# Biaxial strain in the (0001) plane needed for a chosen mean nearest-neighbour distance in MoSe2 (P6_3/mmc)

Question: at which biaxial strain in the (0001) plane does the mean nearest-neighbour distance of MoSe2 (P6_3/mmc) reach 2.521 Å, within 0.001 Å? We answer this with PBE+D3(BJ) calculations in GPAW 26.7.0. Runs can be done at -2.25, -1.5, -0.75 and 0 % and nowhere else. Any answer has to come from one of these settings.

Starting point: 0 %. This gives 2.526 Å.

The search stands at a value that is too high. It is known that stretching a crystal usually moves its atoms apart. Following that, the next setting is -0.75 %. It gives 2.521 Å. That is within the tolerance of the target. The search ends here.